We search 13 crystals of space group P-1 for a mean nearest-neighbour distance of 2.459 Å, within 0.040 Å, calculating one candidate at a time with SevenNet-0 in SevenNet. We already know the mean atomic mass of every candidate, as the table shows.

```
candidate      mean atomic mass (u)
SrCaMg2O8                        25
MgAs2H4O8                        20
CaAs2H4O8                        21
Sr4HfNb3O12                      50
Sr5Sb2PO12                       45
Li4TeO5                          24
SrAs2H4O8                        25
Na3Y3Se2S4                       52
YNbO4                            41
Nb4AgBiO12                       49
VBi2SbO8                         60
Na4TeO5                          30
LaMnFeIr2As12                    90
```

Earlier results for crystals of space group P-1 show that those with a higher mean atomic mass mostly have a larger mean nearest-neighbour distance. We use this to guide the choice.

We start with Nb4AgBiO12, whose mean nearest-neighbour distance comes out at 1.917 Å. The value is too low. Next comes VBi2SbO8, whose mean atomic mass of 60 u is higher, and it gives 1.982 Å. That is too low, so we turn to a crystal with a higher mean atomic mass: LaMnFeIr2As12, with 90 u. It gives 2.436 Å. The result lies within the tolerance of the target, which makes this the crystal we seek.